Using PBE+D3 in SIESTA, we search for the share of Na replaced by Li at which the volume per atom of NaI (rock salt) equals 32.80 Å³ within 0.30 Å³. You can only run the calculation at the following settings: 0, 25, 75 and 100 %.

Our first run is at 25 %. The result is 31.41 Å³.

The value lies below the target, and one run alone does not show the direction. So we also calculate at 0 % and get 32.86 Å³.

That is close enough to the target of 32.80 Å³, and we stop after two runs.